The question is which of 15 single layers that contain iodine has an electron affinity of 2.39 eV, within 0.05 eV. Candidates were calculated one after another with HSE06 using VASP. Before the present calculations, all structures had been relaxed using PBEsol. The following table gives the band gap of the candidates, taken from earlier calculations.

| candidate | band gap (eV) |
|---|---|
| HgI2 | 2.89 |
| Na2ReI3Br3 | 2.54 |
| BiI3 | 3.34 |
| GeSnPb6I16 | 2.82 |
| PbI2 | 3.28 |
| CuTe2I | 1.82 |
| CdGeI4 | 2.81 |
| ScSbI6 | 3.06 |
| SnPb3I8 | 2.85 |
| CaI2 | 4.99 |
| GeI2 | 2.80 |
| NiI2 | 2.29 |
| Sb2PICl2 | 1.54 |
| ZnCdI4 | 3.23 |
| Na2ReI6 | 2.38 |

The selection was guided by earlier results for single layers that contain iodine, in which a larger band gap is mostly accompanied by a smaller electron affinity.

For SnPb3I8, the first candidate, the calculation gave 3.56 eV.

Too high a result led to the choice of a crystal with a larger band gap, namely CaI2 (4.99 eV), which yielded 2.36 eV.

The result matches the target of 2.39 eV, and the search among the crystals was ended.